## Screening crystals of three elements by their effective electron mass

Our task is to find a crystal. It should have an effective electron mass of 0.191 mₑ, within 0.030 mₑ. The candidates are 9 crystals of three elements, and we calculate them one by one with PBE+D3 in Quantum ESPRESSO 7.5. Keep in mind how the structures were prepared. They were relaxed earlier with PBEsol.

We already know the band gap for every candidate from earlier calculations. Here they are.

```
candidate         band gap (eV)
SiSn5C6 (P31m)            1.542
Cd6Te5Se (Cm)             0.624
LiSbF6 (R-3)              5.129
AlInO3 (R32)              2.585
Al3Sb2As (P3m1)           0.426
AlInO3 (R3m)              2.264
Al2AsP (P-4m2)            1.236
LiPF6 (R-3)               7.957
Na2Be3S4 (P-6m2)          2.462
```

Earlier results for crystals of three elements show a trend. Those with a larger band gap mostly have a larger effective electron mass. We use this to guide our choice. Let us begin with Na2Be3S4. Its effective electron mass is 0.571 mₑ. The value lies above the target. The next candidate should have a smaller band gap. Al3Sb2As has 0.426 eV, and it gives 0.101 mₑ. A straight line through the last two results puts the target at a band gap of about 0.816 eV. Of the remaining candidates, Cd6Te5Se comes nearest (0.624 eV), and it gives 0.060 mₑ. The result for Cd6Te5Se is a surprise. It lies further from the target, although the band gap suggested otherwise. The band gap is not the only factor. The search continues. To bring the value up, the next candidate has a larger band gap: SiSn5C6 (1.542 eV). The result is 0.172 mₑ. So this crystal matches the target of 0.191 mₑ. We can stop the search now.